### Crystals that contain zirconium screened for a target maximum zone-centre phonon frequency without LO shift

Which of the 10 crystals that contain zirconium reaches a maximum zone-centre phonon frequency without LO shift of 772.7 cm⁻¹, within 20.0 cm⁻¹? The candidates are calculated in turn with PET-OMAD-S, using UPET 0.3.1.

Values of the volume per atom from earlier calculations are available for all candidates and are listed below.

| candidate | structure | volume per atom (Å³) |
|---|---|---|
| ZrBeSi | P6_3/mmc | 14.2 |
| ZrHfGe2 | P4/mmm | 19.5 |
| ZrHfO4 | Cmmm | 12.5 |
| Zr3HfSi4 | Pmm2 | 17.5 |
| ZrPd2 | I4/mmm | 16.7 |
| ZrHfPd2Si4 | Pm | 15.8 |
| ZrTiC2 | Pmmn | 11.3 |
| ZrGa3 | Cu3Au type | 16.7 |
| ZrS2 | fluorite | 19.6 |
| ZrHfO4 | I4_1/a | 11.0 |

For crystals that contain zirconium, earlier results indicate that a larger volume per atom mostly goes with a lower maximum zone-centre phonon frequency without LO shift, and the choice of candidates is guided by this.

The calculation for ZrBeSi, the first candidate, yields 675.0 cm⁻¹. The value is below the target, which points to a smaller volume per atom. Accordingly, ZrHfO4 (Cmmm) (volume per atom 12.5 Å³) is calculated and gives 761.5 cm⁻¹. With this value the target of 772.7 cm⁻¹ is met within the tolerance, and this crystal is taken as the one sought.